Aim: find the pressure at which BaTiO3 (R3m) has a bulk modulus of 147 GPa (tolerance 5 GPa). Method: PET-OMAD-S, run in UPET. Only 0, 4, 8 and 16 GPa can be run, and nothing else is available.

First run at 16 GPa: 240 GPa.

An end setting was used first and its value is too high. Only one side is left to search, and 4 GPa comes next, with 137 GPa.

Target bracketed by 4 GPa and 16 GPa. Run at 8 GPa in between gives 162 GPa.

Result: no setting found. 4 GPa and 8 GPa bracket the target of 147 GPa but both miss it by more than the tolerance, and no setting lies between them. Best is 4 GPa (137 GPa). Linear estimate for the target: about 5.6 GPa.